Task: find the biaxial strain in the (0001) plane at which the band gap of GaInP2 (R3m) reached 0.552 eV, within 0.008 eV. Calculations were run with PBE in VASP. The runs were limited to -0.75, 0, +0.75 and +1.5 %. No other settings were possible.

A first calculation at 0 % gave 0.531 eV. Since the value was too low and one run gave no direction, the next run was placed at −0.75 %. Result: 0.569 eV. The search ended without a match. The target, 0.552 eV, lay between the results for −0.75 % and 0 %, two neighbouring settings, yet both missed it by more than the tolerance. −0.75 % came closest at 0.569 eV. Linear interpolation put the target at roughly −0.41 %.